**A crystal with a chosen effective hole mass from among crystals of four elements**

This search covers 13 crystals of four elements and targets an effective hole mass of 0.42 mₑ within 0.02 mₑ. The effective hole mass is calculated for each candidate in turn, with r2SCAN+D3(BJ) in VASP 6.6.1.

The table below lists the minimum direct gap for every candidate, taken from earlier calculations.

| candidate | minimum direct gap (eV) |
|---|---|
| Sb4Te4SeS (Cm) | 0.6 |
| K2CdI2F2 (P4/mmm) | 3.3 |
| W2TeSe2S (Cm) | 1.4 |
| AlB5P3N3 (Amm2) | 0.8 |
| W3MoTeS7 (Cm) | 1.7 |
| Ga2In2Se3S (Cm) | 1.1 |
| WMo2Se3S3 (Cm) | 1.5 |
| WMo3Se2S6 (Imm2) | 1.2 |
| W2Te2SeS (P3m1) | 1.2 |
| PtSn2Se5S (Cm) | 1.3 |
| TaInSe2S2 (Pm) | 0.6 |
| Ag6AsPS6 (R3) | 1.9 |
| K2Hg3Sn2S8 (C2) | 2.2 |

Among crystals of four elements, a larger minimum direct gap has mostly gone with a larger effective hole mass in earlier results. We use this to pick candidates. The first candidate is AlB5P3N3, with an effective hole mass of 0.25 mₑ. The result is below the target. Next is PtSn2Se5S, with a larger minimum direct gap of 1.3 eV, giving 0.42 mₑ. This crystal is the one we were looking for, and the search ends here after two runs.